For Pt2Si (I4/mmm), we search for the pressure that brings the Fermi velocity to 10.40 ×10⁵ m/s, accepting any result within 0.01 ×10⁵ m/s. All runs use PBE in Elk 10.4.9. Runs are available at 0, 2.5, 5 and 10 GPa and at no other settings.

We begin at 0 GPa and obtain 10.43 ×10⁵ m/s. With the first run at a limit of the range and its value too high, the remaining choices all lie on one side. The run at 2.5 GPa yields 10.40 ×10⁵ m/s. This is within the tolerance, so the search is complete.